The aim is to find the thickness of a film with (110) faces at which the mean nearest-neighbour distance of VAl (P4/mmm) reaches 2.612 Å, within 0.002 Å. This is determined by calculations with PBE in GPAW. Calculations are available only at the following settings: 3.8, 7.6, 11.3 and 15.1 Å.

An initial calculation at 3.8 Å yields 2.598 Å.

With the first run placed at the limit of the range and its value below the target, the choice of direction is fixed. The workflow proceeds to 7.6 Å, for which the result is 2.613 Å. This result is within the tolerance, and the search ends after two runs.